# Selecting from crystals of space group P3m1 a crystal with a wanted mean nearest-neighbour distance

Problem: 14 crystals of space group P3m1 are candidates for a mean nearest-neighbour distance of 2.04 Å, within 0.04 Å. We calculate them one by one with PBE+D3(BJ) in Quantum ESPRESSO.

The table below lists the mean atomic mass of each candidate, known in advance.

```
candidate   mean atomic mass (u)
Cd2TeSe                      108
Ga4SeS3                       57
In2Te3                       122
Ag4I3Cl                      106
Al2PN                         25
GaB3P2N2                      24
BiSb5Te5Se                   128
In2SeS                        85
Bi7AsSe4                     154
Na2CuBr2Cl                    51
AuAsPF                        80
GaInSe2                       86
AlGa2B3Sb6                    77
BaGeCO                        59
```

Earlier results for crystals of space group P3m1 show that a higher mean atomic mass mostly goes with a larger mean nearest-neighbour distance. This guides the choice.

The first candidate is Ag4I3Cl, with a mean nearest-neighbour distance of 2.78 Å.

This is too high, so a crystal with a lower mean atomic mass comes next: Al2PN, with a mean atomic mass of 25 u. It gives 2.02 Å.

This crystal meets the tolerance and ends the search.